Searching crystals of three elements for a given effective hole mass

Which of these 10 crystals of three elements has an effective hole mass of 0.6 mₑ, within 0.1 mₑ? Each candidate is calculated in turn, with PBE in GPAW. The crystal structures were relaxed beforehand with a different method, PBEsol.

The table lists the band gap of each candidate. The values come from earlier calculations.

| candidate | structure | band gap (eV) |
|---|---|---|
| ZnSiN2 | R3m | 0.7 |
| CaCS3 | R-3c | 1.4 |
| AlHO2 | Pmn2_1 | 6.1 |
| Bi3Se4Br | C2/m | 1.0 |
| ZrZnBr6 | R-3 | 1.8 |
| Ga4InAs5 | I-4 | 0.3 |
| Hf3SnO8 | Immm | 2.6 |
| SnSiO4 | P321 | 2.3 |
| SrZn2P2 | P-3m1 | 0.8 |
| Si14GeSn | P-42m | 0.3 |

Among crystals of three elements, earlier results link the two properties. When the band gap is larger, the effective hole mass is mostly larger. The choice follows this. Start with AlHO2. Result: 0.9 mₑ. The result is above the target. So the next pick is SnSiO4, with a smaller band gap of 2.3 eV. It gives 1.5 mₑ. SnSiO4 breaks the rule of thumb. Its result lies further from the target. Other factors besides the band gap matter. The search continues. Since the result is too high, the next candidate has a smaller band gap. This is Ga4InAs5, with 0.3 eV. Its result: 0.1 mₑ. Draw a straight line through the last two results. The target falls at a band gap of roughly 1.0 eV. Next: Bi3Se4Br, with 1.0 eV. It gives 0.9 mₑ. From the last two results, a straight line gives a band gap of about 0.7 eV. The candidate ZnSiN2, at 0.7 eV, is nearest. It gives 0.6 mₑ. The tolerance is met, so this is the crystal we wanted.